I looked for the share of Mg replaced by Cd that brings the lattice parameter a of Mg5ZnO6 (C2/m) to 13.11 Å, within 0.07 Å, using PBE in GPAW 26.7.0. Only 0, 40, 60, 80 and 100 % are available as settings for the runs, so intermediate values can't be checked directly.

Starting at 60 %, the result is 14.03 Å.
The value is above the target, but a single run doesn't show the direction. A second run at 100 % gives 14.47 Å.
Since the step went the wrong way, I tried 40 % on the other side instead, which gives 13.69 Å.
Right direction, not enough distance. Going further to 0 % gives 13.14 Å.
That sits within the tolerance of the target, so no further runs are needed. Total: four runs.